Choice of pressure for a set change in volume per atom of MgZnO2 (P3m1)

The question is at which pressure the change in volume per atom of MgZnO2 (P3m1) reaches -2.04 %, within 0.20 %. Calculations with PBE in Quantum ESPRESSO 7.5 answer it. The permitted settings are 2.5, 5, 7.5 and 10 GPa. Runs at other settings are not possible.

Starting at 7.5 GPa gives a value of -5.33 %.

The value is too low. One run gives no direction. The second run, at 5 GPa, yields -3.71 %.

A straight line through the last two runs reaches the target at about 2.4 GPa. The nearest available setting is 2.5 GPa. It gives -1.95 %.

The tolerance is met. The search is complete after three runs.